The question is: what share of N replaced by P brings the formation energy of ZnCN2 (I-42d) to -0.116 eV/atom, to within 0.030 eV/atom? The calculations use r2SCAN in VASP. For this question, the set of allowed settings is fixed: 0, 12.5, 50, 75 and 100 %.

Run 1 is at 75 % and gives 0.282 eV/atom. The value is above the target. With only one run we cannot tell which way to move, so we try 100 %. The result is 0.422 eV/atom. The linear estimate from the last two runs is about 4 %. At 0 %, the nearest available setting, the result is -0.206 eV/atom. A linear estimate from the last two runs puts the target near 14 %. We use the closest available setting, 12.5 %. It gives -0.105 eV/atom. The value is close enough to the target of -0.116 eV/atom, so no further run is needed.